### Searching crystals that contain sulfur for a target density

Among 13 crystals that contain sulfur, we look for one whose density equals 7.0 g/cm³ to within 0.1 g/cm³. The density is calculated with Stillinger-Weber in LAMMPS 22 Jul 2025, one candidate after another.

The table below lists the mean atomic mass of every candidate, which is known in advance.

```
candidate    structure  mean atomic mass (u)
Cd7Se3S4           R3m                 82.29
Cd5TeSe2S2       I-4m2                 91.17
Zn3Cd2SeS4         R3m                 62.82
Zn5Hg3SeS7        P3m1                 77.00
Cd3Se2S             Cm                 87.87
Zn3CdHg2S6          P1                 75.17
Cd2SeS      I2_12_12_1                 83.96
ZnCd5S6             Cm                 68.32
Zn4CdTe4S         Imm2                 91.64
Hg6Te3Se2S        P3m1                148.03
Zn2HgS3     I2_12_12_1                 71.25
Hg4TeSe2S           Cm                140.00
Zn4TeSeS2         P3m1                 66.53
```

For crystals that contain sulfur, earlier results suggest that the mean atomic mass and the density tend to rise together: a higher mean atomic mass mostly comes with a higher density. This helps us choose among the candidates.

We start with Cd7Se3S4, whose density comes out as 5.2 g/cm³. To raise the result, a candidate with a higher mean atomic mass is selected: Hg4TeSe2S (140.00 u), giving 8.1 g/cm³. As the last result is too high, we pick Zn4CdTe4S, whose mean atomic mass of 91.64 u is lower, and find 5.5 g/cm³. At this point the search can go no further. The rule we have followed, together with what the calculations have shown, puts the mean atomic mass of the wanted crystal somewhere between 91.64 u and 140.00 u, yet none of the remaining candidates lies there. Of everything computed in the three runs, the value for Hg4TeSe2S came closest, at 8.1 g/cm³.